We search among 10 crystals that contain zinc for one with a band gap of 1.43 eV within 0.07 eV, computing one candidate at a time with AM05 in VASP. Before these calculations, we relax the crystal structures with PBE.

For each candidate we already know the mean atomic mass, given below:

| candidate | structure | mean atomic mass (u) |
|---|---|---|
| ZnCuSe2 | Pmc2_1 | 72 |
| Zn6SeS5 | P3m1 | 53 |
| ZnCuO2 | Pmc2_1 | 40 |
| ZnCuTe2 | Pmc2_1 | 96 |
| Mg2ZnGeO4 | R3m | 31 |
| Zn4SiSnO8 | P2/m | 38 |
| ZnGeN2 | R3m | 42 |
| Zn4SeS3 | P3m1 | 55 |
| ZnCu3Se3S | Pm | 66 |
| ZnS | zinc blende | 49 |

Among crystals that contain zinc, a higher mean atomic mass has mostly gone together with a smaller band gap in earlier results, and the search makes use of this. Candidate one is ZnS, which yields 2.02 eV. Since the result is too high, we go to a higher mean atomic mass: ZnCu3Se3S, at 66 u, gives 0.00 eV. Since the result is too low, we go to a lower mean atomic mass: Zn6SeS5, at 53 u, gives 1.48 eV. The result lies within the tolerance. We take this crystal as the answer and end the search.